Which biaxial strain in the (001) plane gives La2TeO2 (I4/mmm) the wanted density

PET-OMat-S calculations in UPET 0.3.1 are used to find the biaxial strain in the (001) plane that gives La2TeO2 (I4/mmm) a density of 6.563 g/cm³. A result within 0.020 g/cm³ counts as a match. No setting other than -2, -1, 0, +1 and +2 % is open for a run.

At +2 %, the first result is 6.243 g/cm³. So far the result is too low. Since stretching a crystal usually lowers its density, the search moves to +1 %. The value there is 6.320 g/cm³. A straight line through the last two runs reaches the target at about -2.2 %. The nearest available setting is -2 %. It gives 6.564 g/cm³. That is within the allowed distance from 6.563 g/cm³. The search is complete.